# Biaxial strain in the (0001) plane as a control on the band gap of Mg4TeSe3 (R3m)

At which biaxial strain in the (0001) plane would the band gap of Mg4TeSe3 (R3m) come to 2.09 eV, within 0.01 eV? We answered this with r2SCAN runs in VASP. Structural relaxation had been done separately, with PBE. Runs were possible only at -3, -2, -1 and 0 %.

We started at 0 %, which gave 2.12 eV. Because the first run, at an extreme setting, already gave a value that was too high, the search could only move in one direction. −2 % came next and gave 2.01 eV. Following a straight line through the previous two runs to about −0.5 %, we ran at the nearest setting, −1 %, and obtained 2.07 eV. Between the neighbouring settings −1 % and 0 % the result passed the target of 2.09 eV, but both values were outside the tolerance. We therefore recorded −1 %, whose value of 2.07 eV was closest, and noted that a straight line between the two results reached the target at about −0.6 %.